Search over biaxial strain in the (001) plane for a chosen band gap of Ga8SbAs6P (Pmm2)

I search for the biaxial strain in the (001) plane that gives Ga8SbAs6P (Pmm2) a band gap of 0.84 eV (tolerance 0.01 eV), calculating with HSE06@PBE in GPAW. Structure relaxation was done earlier, with PBEsol. My calculations are restricted to -2, -1, 0, +1 and +2 %, so the answer has to come from those runs.

Run 1, at 0 %, gives 1.10 eV. That is too high, and one run does not tell me which way to move, so I try +2 % next. It gives 0.83 eV. The result matches the target of 0.84 eV closely enough, so I end the search. Interpolating between runs places exactly 0.84 eV near +1.93 %.